At which biaxial strain in the (100) plane does the density of InCuAsCl (I2_12_12_1) reach 4.921 g/cm³, within 0.006 g/cm³? Calculations with PBEsol in GPAW answer this. Calculations can be done at -1, 0, +1 and +2 % and at no other setting.

The first run, at 0 %, gives 4.974 g/cm³. It is known that stretching a crystal usually lowers its density. With the current value too high, the search continues at +1 %, which yields 4.939 g/cm³.

The direction was right, but the step was too short. A run further on, at +2 %, gives 4.907 g/cm³. The results for the adjacent settings +1 % and +2 % enclose 4.921 g/cm³, yet each lies outside the tolerance. The closest result belongs to +2 % and amounts to 4.907 g/cm³. Joining the two results by a straight line gives an estimate of about +1.6 % for the target.